Target: a change in volume per atom of −1.24 % for TiMnO3 (R3c), within 0.20 %. Variable: pressure. Method: PBEsol in GPAW 26.7.0. The calculations can be done at 2.5, 5, 7.5 and 10 GPa and at no other setting.

The search begins at 5 GPa, with a result of −2.62 %. A second run is needed to find the direction, since the value is too low. At 7.5 GPa it gives −3.80 %.

The last two runs define a straight line. It hits the target near 2.1 GPa. The run at 2.5 GPa, the nearest setting, gives −1.36 %. The target was −1.24 %. This result is within the tolerance, so the search ends.